This entry seeks, among 11 crystals of space group P-6m2, one with an elastic constant C11 of 55.23 GPa, within 10.00 GPa. The elastic constant C11 is calculated for one candidate at a time with PET-OMat-S in UPET.

Earlier calculations give the mean nearest-neighbour distance of each candidate, as listed below.

| candidate | mean nearest-neighbour distance (Å) |
|---|---|
| LaCeAl2Sn2 | 2.88 |
| Na6CS | 2.69 |
| TaCo6W | 2.50 |
| NbCo6Mo | 2.50 |
| Ba3Te2Se | 3.47 |
| Ti4GaBiC2 | 2.34 |
| TaSiC2 | 2.03 |
| Mn2CoRhGe2 | 2.46 |
| Al2NiCu | 2.50 |
| NaSmNi4Si2 | 2.47 |
| Sr3Te2Se | 3.29 |

Within crystals of space group P-6m2, earlier results link a larger mean nearest-neighbour distance to a lower elastic constant C11 in most cases, which guides the choice of candidates.

1. A first calculation, for NbCo6Mo, yields 388.24 GPa.
2. Too high a value calls for a larger mean nearest-neighbour distance. The candidate Sr3Te2Se, with 3.29 Å, is calculated next and gives 56.03 GPa.

That value meets the target of 55.23 GPa, so this crystal is the one looked for.